**Which of the crystals of space group Pmn2_1 has the target formation energy?**

This search covers 15 crystals of space group Pmn2_1. The goal is a formation energy of 0.43 eV/atom within 0.04 eV/atom, and we calculate candidates one at a time using PBE in the unnamed plane-wave code.

We already have the volume per atom for all candidates from earlier calculations. Here they are:

| candidate | volume per atom (Å³) |
|---|---|
| CoAgSn2 | 20.1 |
| OsSbP | 18.3 |
| CuAgAs2S2 | 21.9 |
| GaCoCuAs | 14.2 |
| OsAsP | 16.1 |
| NiPdSi2 | 13.7 |
| ZrTiSi2 | 16.4 |
| ZrTaIr2Si2 | 15.5 |
| WBiAs | 22.9 |
| GaAlP2 | 20.9 |
| CuAgAs2Te2 | 27.6 |
| HfWO4 | 12.2 |
| OsBiP | 19.6 |
| AgPtSnSb | 21.7 |
| HgCdSe2 | 30.2 |

In earlier results for crystals of space group Pmn2_1, the ones whose volume per atom is larger mostly have a formation energy that is higher, so the volume per atom is a useful guide here. To start, we calculate GaCoCuAs and get -0.12 eV/atom. Below the target. OsSbP has a larger volume per atom, 18.3 Å³, and gives -0.22 eV/atom. The result for OsSbP moved away from the target, against the rule of thumb, so the volume per atom is clearly not all that counts. We carry on with the search. Since the result is too low, WBiAs follows, its volume per atom being larger at 22.9 Å³. It gives 0.42 eV/atom. That matches the target of 0.43 eV/atom, and the search ends after three runs.